**Which of the films with (0001) faces has the ionisation energy we want**

Here's the question. We have 13 films with (0001) faces. Which one has an ionisation energy of 4.368 eV, within 0.200 eV? We calculate the ionisation energy with PBE in VASP 6.6.1, one candidate at a time. First, the band gap of each candidate. These come from earlier calculations.

```
candidate	crystal structure	film	band gap (eV)
Si(0001)	P6_3/mmc	15.9 Å, H-capped	0.67
Ni2O3(0001)	R-3c	4.4 Å	0.37
Al2O3(0001)	R-3c	8.8 Å	4.68
Rh2O3(0001)	R-3c	7.0 Å	0.30
LaCl3(0001)	P6_3/m	8.8 Å	3.65
InCu3O2(0001)	R-3m	13.1 Å	0.46
K3P(0001)	P6_3/mmc	10.1 Å	0.25
Gd2O3(0001)	P-3m1	11.9 Å	2.94
TiZnO3(0001)	R-3	14.1 Å	3.09
Na3P(0001)	P6_3/mmc	13.2 Å	0.46
Sn3N4(0001)	P6_3/m	6.9 Å	0.26
In2S3(0001)	R-3c	6.0 Å	1.29
CaMg2Bi2(0001)	P-3m1	15.2 Å	0.48
```

Earlier results on films with (0001) faces tell us something. Band gaps and ionisation energies mostly rise together there. A larger band gap points to a higher ionisation energy. That guides the search.

For Al2O3(0001), the ionisation energy is 6.516 eV. That's our starting point.

The value is too high, so we move to a smaller band gap. We take Gd2O3(0001) (2.94 eV) and get 5.865 eV.

That's above the target. We go for a smaller band gap: Si(0001), with 0.67 eV. Result: 4.526 eV.

This crystal fits. The search ends here.